Which of 8 crystals of space group P-4m2 that contain antimony has an entropy at 298 K of 38.8 J/(K·mol of atoms), within 0.6 J/(K·mol of atoms)? Calculations with PET-OMAD-S in UPET are run for one candidate at a time. Previous calculations have determined the volume per atom of all candidates. The table gives these results.

\begin{tabular}{lr}
\hline
candidate & volume per atom (Å³) \\
\hline
Ga3InSb4 & 30.0 \\
TaNbRu2Sb2 & 19.1 \\
Al2SbP & 24.4 \\
GaAlSb2 & 28.8 \\
GaInSb2 & 31.5 \\
B2SbP & 14.4 \\
Mg2Ag2BiSb & 23.4 \\
Ga2SbP & 24.0 \\
\hline
\end{tabular}

Among crystals of space group P-4m2 that contain antimony, the volume per atom and the entropy at 298 K mostly rise together, according to earlier results. The search uses this relation. The calculation begins with Al2SbP and yields 27.5 J/(K·mol of atoms). The target lies above this value. The next crystal should have a larger volume per atom, and GaInSb2, at 31.5 Å³, is chosen. Its result is 42.1 J/(K·mol of atoms). A linear estimate based on the two most recent results suggests a volume per atom of about 29.9 Å³. The nearest remaining crystal is Ga3InSb4, whose volume per atom is 30.0 Å³. It gives 40.7 J/(K·mol of atoms). A linear estimate from the last two results places the target near a volume per atom of 28.0 Å³. The closest remaining candidate is GaAlSb2, at 28.8 Å³. Its result is 35.9 J/(K·mol of atoms). The search ends without a match. The results so far and the rule that guided the search put the volume per atom of the wanted crystal between 28.8 Å³ and 30.0 Å³. None of the untried candidates falls in that range. The closest result was that of Ga3InSb4, at 40.7 J/(K·mol of atoms).